Target band gap 3.823 eV, tolerance 0.300 eV, among 11 crystals of space group Pnma. Calculations one candidate at a time, HSE06 in the unnamed plane-wave code. Before these calculations, each structure was relaxed with PBEsol. Listed below, the mean atomic mass of every candidate, known beforehand.

| candidate | mean atomic mass (u) |
|---|---|
| LaBO3 | 39.54 |
| MgSiO3 | 20.08 |
| ScAlO3 | 23.99 |
| LaScO3 | 46.37 |
| TiNiGe | 59.73 |
| InTlTe | 148.93 |
| RbTlTe | 139.15 |
| ScBiO3 | 60.39 |
| HfPtSi | 133.89 |
| TlHgTe | 177.52 |
| KTlTe | 123.69 |

For crystals of space group Pnma, mean atomic mass and band gap have mostly moved in opposite directions in earlier results: a higher mean atomic mass, a smaller band gap. Candidates are picked accordingly.

Starting with RbTlTe, the band gap comes out as 1.739 eV.

Being below the target, this result points to a crystal with a lower mean atomic mass. KTlTe, whose mean atomic mass is 123.69 u, gives 1.342 eV.

Against the rule of thumb, KTlTe lands further from the target. The mean atomic mass alone does not decide the result. A lower mean atomic mass should raise the result. Candidate ScBiO3 (60.39 u) gives 3.963 eV.

That matches the target within tolerance. The search ends with this crystal.